## Lattice parameter a of MgTe (wurtzite) as a function of pressure

Goal: find the pressure at which the lattice parameter a of MgTe (wurtzite) reaches 4.408 Å, within 0.010 Å. Calculations with PBE+SOC in VASP 6.6.1. The grid of settings is fixed at 0, 1.5, 3 and 6 GPa, so every run has to use one of these.

First run at 0 GPa gives 4.609 Å. Current result: too high. Because pressure usually shortens the lattice parameters, 1.5 GPa is the setting to try next. The run gives 4.547 Å.

The last two runs put the target at about 4.9 GPa on a straight line. The closest setting, 6 GPa, gives 4.409 Å. Close enough to the target of 4.408 Å. Search finished.